**Searching crystals that contain tantalum for a given transverse speed of sound**

The aim is to find, among 12 crystals that contain tantalum, one with a transverse speed of sound of 2.679 km/s, within 0.070 km/s. Candidates are calculated one by one with PET-OMAD-S in UPET.

Below is the mean nearest-neighbour distance for each candidate, as found in earlier calculations.

```
candidate          mean nearest-neighbour distance (Å)
Ti2TaVMo2 (Pmma)                                 2.678
YTaGa3Ag3 (P-4m2)                                2.837
HfTaSi (Ima2)                                    2.640
Ta3VW2N6 (Pmm2)                                  2.158
TiTaN2 (P-3m1)                                   2.153
TaW3 (Cmmm)                                      2.730
ZrTaSi (Fmmm)                                    2.664
ZrTa2MoC2 (P3m1)                                 2.173
TaNbW2C2N2 (Pm)                                  2.194
Ta2NbN3 (P-6m2)                                  2.210
TaNb2MoC2 (P3m1)                                 2.154
Ta4NbVN6 (P-6)                                   2.063
```

Among crystals that contain tantalum, a larger mean nearest-neighbour distance has mostly gone with a lower transverse speed of sound in earlier results. The choice follows this trend.

Starting with TiTaN2 gives 3.962 km/s.

The result exceeds the target, so a crystal with a larger mean nearest-neighbour distance follows. Ti2TaVMo2, with 2.678 Å, gives 2.396 km/s.

By a straight line through the two latest results, the target lies near a mean nearest-neighbour distance of 2.583 Å. HfTaSi, at 2.640 Å, is nearest and gives 2.725 km/s.

The result lies within the tolerance, so this is the crystal being sought.